Among 12 crystals that contain silver, a crystal with a mean nearest-neighbour distance within 0.0300 Å of 2.8343 Å is sought. Each candidate is calculated in turn with PET-MAD-S 1.6, using UPET.

The table below gives the known mean atomic mass of every candidate.

```
candidate       structure  mean atomic mass (u)
BeAg2PbS4           I-42m                  70.0
NaSc2AgTeSe3         Pmmm                  73.2
Cs3RbAg2Bi2F12      P-4m2                  67.3
In2Ag2Si               Cm                  94.7
Cu2AgSbS4           I-42m                  60.6
AlAg2F5            P4/mmm                  42.2
LuAgSO              I-4m2                  82.7
AgAu3                Pmm2                 174.7
Sr2Ag2PbAs          P-6m2                 112.2
AgAu7                Pmmm                 185.8
Cu2AgSb              P3m1                  89.2
Mg2GaAgS4           I-42m                  44.3
```

Since earlier results for crystals that contain silver mostly pair a higher mean atomic mass with a larger mean nearest-neighbour distance, the candidates are chosen accordingly. We start with Sr2Ag2PbAs, which gives 2.9428 Å. This lies above the target. With its lower mean atomic mass of 94.7 u, In2Ag2Si is calculated next and gives 2.8457 Å. This crystal satisfies the tolerance and is the one looked for, and the search concludes after two runs.